Which of 10 point defects in crystals that contain selenium has a change in volume per atom of 1.4 %, within 0.2 %? To answer this, the change in volume per atom of one candidate after another is calculated with rev-vdW-DF2 in Quantum ESPRESSO.

Earlier calculations provide the distance to the site's neighbours for every candidate. These values are collected in the following table.

| candidate | crystal structure | defect | mean distance to neighbours (Å) |
|---|---|---|---|
| ZrHfSe4 | P-3m1 | Mo-doped, +1.5% biaxial strain in the (0001) plane, cell of 24 atoms | 2.6154 |
| Mo2Te3Se | P2_1/m | 16.7% As | 2.5333 |
| HfMoTeSe3 | P3m1 | Ta-doped, cell of 24 atoms | 2.6089 |
| ZrTiSeS3 | P3m1 | Lu-doped, cell of 24 atoms | 2.6067 |
| TaWSe4 | P-6m2 | 2.78% As, +0.5% biaxial strain in the (0001) plane | 2.5606 |
| Mo2SeS3 | P-6m2 | Sb-doped, cell of 36 atoms | 2.8011 |
| W3MoTe4Se4 | Pm | 25% Br | 2.6206 |
| ZrSe2 | CdI2 type | Cu-doped, cell of 27 atoms | 2.6181 |
| ZrHf2TiSe8 | P-3m1 | 12.5% Bi | 3.1607 |
| Ge4Se3S | Pm | 8.33% Bi | 2.8214 |

Among point defects in crystals that contain selenium, a larger distance to the site's neighbours has mostly gone together with a larger change in volume per atom in earlier results, and the search uses this as a guide.

1. The first calculation, for Ta-doped HfMoTeSe3, yields a change in volume per atom of 0.8 %.
2. As the result falls short of the target, we turn to a crystal with a larger distance to the site's neighbours, namely W3MoTe4Se4 with 25% Br (2.6206 Å), which yields −2.3 %.
3. The calculation for W3MoTe4Se4 with 25% Br did not follow the rule of thumb, as its result lies further from the target. The distance to the site's neighbours is thus only a rough guide, and the search proceeds. To raise the value toward the target, we move to a larger distance to the site's neighbours with Ge4Se3S with 8.33% Bi, whose distance to the site's neighbours is 2.8214 Å. Its result is 1.5 %.

This crystal is therefore the one that was looked for, and the search ends here.